Search among 12 crystals that contain tellurium for one with a Young's modulus of 70.07 GPa, with a tolerance of 1.00 GPa. The Young's modulus of each candidate is calculated in turn, with Stillinger-Weber in LAMMPS 22 Jul 2025.

From earlier runs, the volume per atom of each candidate is as follows.

```
candidate    structure  volume per atom (Å³)
Cd3HgTe2Se2       P3m1                30.698
Zn4Te3S             Cm                26.092
Hg4Te3Se           R3m                32.244
Zn3Te2Se        P6_3mc                26.482
Zn5HgTe3Se3       P3m1                26.215
Hg4Te2SeS         Aem2                29.915
Zn3CdHg4Te8         Cm                31.597
Zn4CdTe2S3         R3m                24.223
Cd4Hg4Te7Se       P3m1                33.025
CdHg6Te4Se3        R3m                31.277
Cd6TeSe5            Cm                28.660
Cd2TeS          Pmn2_1                29.089
```

Among crystals that contain tellurium, a larger volume per atom has mostly gone with a lower Young's modulus in earlier results, so the choice is made with that in mind.

A first calculation on Zn3Te2Se returns 74.78 GPa. With the value too high, Cd6TeSe5 comes next for its larger volume per atom of 28.660 Å³, and it gives 72.32 GPa. The linear estimate from the last two results is a volume per atom of about 30.652 Å³. Of the crystals left, Cd3HgTe2Se2, at 30.698 Å³, is nearest, and it gives 57.69 GPa. The two most recent results, joined by a straight line, point to a volume per atom of roughly 28.973 Å³. Cd2TeS, with 29.089 Å³, is the nearest remaining candidate, and its calculation gave 69.49 GPa. Found it. This crystal meets the tolerance after four runs.